Among 11 crystals that contain oxygen, we look for one with a bulk modulus of 127.61 GPa, within 4.00 GPa, calculating the bulk modulus with PBEsol in the unnamed plane-wave code for one candidate at a time. The volume per atom of each candidate is known from earlier calculations and is listed below.

| candidate | volume per atom (Å³) |
|---|---|
| La2CoO4 (I4/mmm) | 12.8 |
| Y3InO (Pm-3m) | 21.0 |
| Ca2PtO4 (Pbam) | 12.4 |
| Be4Se3O (P-43m) | 13.9 |
| Ce3TiO8 (C2/m) | 12.1 |
| LuYV2O8 (I-4) | 11.4 |
| MgZn3O4 (P4/mmm) | 9.6 |
| Sr3P2O8 (R-3m) | 12.6 |
| Mg3ZnO4 (Pmmm) | 9.4 |
| LuScO3 (R-3c) | 13.1 |
| Rb3As5O9 (P31m) | 20.7 |

For crystals that contain oxygen, earlier results indicate that the bulk modulus is mostly lower where the volume per atom is larger. We rely on this when choosing candidates.

The first candidate is LuYV2O8, with a bulk modulus of 158.10 GPa.

Being above the target, this calls for a candidate with a larger volume per atom. Be4Se3O, at 13.9 Å³, gives 97.81 GPa.

The last two results, joined by a straight line, suggest a volume per atom of about 12.7 Å³. Among the remaining crystals, Sr3P2O8 with 12.6 Å³ is closest. Its result is 94.51 GPa.

Against expectation, the value for Sr3P2O8 moved away from the target, so the volume per atom is only part of the picture. We continue nonetheless. To bring the result up, we pick a crystal with a smaller volume per atom, namely Ce3TiO8 (12.1 Å³), and obtain 200.00 GPa.

To bring the result down, we pick a crystal with a larger volume per atom, namely Ca2PtO4 (12.4 Å³), and obtain 128.25 GPa.

That result lies within the tolerance, which makes this crystal the one sought. The search took five runs in total.